# Hf2TiS6 (P-3m1): biaxial strain in the (0001) plane required for a specified minimum direct gap

The task is to find the biaxial strain in the (0001) plane at which the minimum direct gap of Hf2TiS6 (P-3m1) reaches 1.09 eV, within 0.01 eV. Each run is a GLLB-SC calculation in GPAW 26.7.0. These calculations start from structures relaxed with another method, PBE+D3(BJ). The workflow accepts -0.8, 0, +0.8 and +1.6 % as settings and no others.

Starting at 0 %, the run returns 1.05 eV. This is too low, and one run does not show which way to go. A second run at +0.8 % gives 1.01 eV. The last two runs define a straight line that meets the target at about -0.80 %. The nearest possible setting, -0.8 %, yields 1.09 eV. The result matches the target 1.09 eV within the tolerance, so no further runs are needed.

The following table records every run in the sequence in which it was carried out.

```
strain (%),minimum direct gap (eV)
0,1.05
0.8,1.01
-0.8,1.09
```